Using PBE+D3(BJ) in VASP 6.6.1, we search for the biaxial strain in the (0001) plane that gives Ga8Se7S (P3m1) a volume per atom of 24.350 Å³, within 0.030 Å³. At settings other than -1, -0.5, 0, +0.5 and +1 %, no runs could be done.

A first run at 0 % results in 24.044 Å³. Up to this point the value was too low. It is known that stretching a crystal usually gives it more volume, so the search moved to +0.5 % and obtained 24.206 Å³. A straight line through the last two runs reaches the target at about +0.94 %. The nearest available setting is +1 %, which gives 24.366 Å³. The result lies close enough to 24.350 Å³ to count as a match, and the search stopped here.